At what biaxial strain in the (0001) plane does Sc2CS (P3m1) have a band gap of 1.492 eV, within 0.008 eV? This is determined by calculation, using r2SCAN in VASP. Structural relaxation was carried out separately, with PBE, prior to these calculations. Only the settings -2.25, -1.5, -0.75 and 0 % are available for calculation.

We began at 0 %, which gives 1.530 eV.

Because the first setting was at the edge of the range and its value was too high, the remaining settings all lie in one direction. -1.5 % follows and returns 1.437 eV.

The last two runs, joined by a straight line, point to about -0.61 %. The run at -0.75 %, the nearest available, gives 1.489 eV.

This meets the target of 1.492 eV within tolerance. The search is complete after three runs.